This search looks for the strain along [010] under uniaxial stress that gives LuSbAs (C2) a volume per atom of 24.10 Å³, within 0.04 Å³. All runs use PET-OMat-S in UPET 0.3.1. Only a fixed set of settings is available for runs, namely -3, -1.5, 0, +1.5 and +3 %.

Our first run is at +3 %, with a result of 24.45 Å³.

The value so far is too high. Since stretching a crystal usually gives it more volume, the next setting to try is 0 %, and it gives 24.08 Å³.

The target of 24.10 Å³ is met within the tolerance, and the search ends here.